## Ga2PN (R3m): finding the pressure that gives the wanted density

We calculate the density of Ga2PN (R3m) with PBE in VASP 6.6.1 at several values of the pressure, and stop when it reaches 4.88 g/cm³ within 0.02 g/cm³. We restrict the search to 0, 3, 6, 9 and 12 GPa, since the setup allows runs at these settings only.

At 0 GPa, the first calculation yields 4.74 g/cm³.

The last run leaves the value too low. It is known that pressure raises the density. Accordingly, the next run takes 3 GPa, giving 4.87 g/cm³. The value is close enough to 4.88 g/cm³, so no further runs follow.